**A chosen formation energy sought among crystals of space group I4/mmm that contain fluorine**

A crystal with a formation energy of -1.9079 eV/atom, within 0.0400 eV/atom, was sought among 12 crystals of space group I4/mmm that contain fluorine. The formation energy was calculated for one candidate after another with PET-MAD-S 1.6 in UPET.

The mean atomic mass is already known for every candidate and is listed below:

| candidate | mean atomic mass (u) |
|---|---|
| Li3ScCl4F2 | 24.56 |
| Na3ScI4F2 | 65.95 |
| Cs2AgF4 | 64.24 |
| K2Na3F5 | 24.22 |
| Li2AgF3 | 29.79 |
| Cs2InAgCl4F2 | 66.83 |
| Ag3Cl2F | 68.92 |
| Ca3Br4F2 | 53.09 |
| Rb2AgPdF6 | 49.92 |
| Li4AgF5 | 23.06 |
| K2HgCl2F2 | 55.38 |
| Na3ScBr4F2 | 47.15 |

Earlier results for crystals of space group I4/mmm that contain fluorine show that those with a higher mean atomic mass mostly have a higher formation energy, and this was used to guide the choice of candidates.

For K2Na3F5, the first candidate, the formation energy came out as -2.9064 eV/atom.

Too low a result was obtained, and the next candidate, K2HgCl2F2, was picked for its higher mean atomic mass of 55.38 u. Its result is -1.9291 eV/atom.

This lies within the tolerance, and the search was stopped after two runs, with this crystal as the result.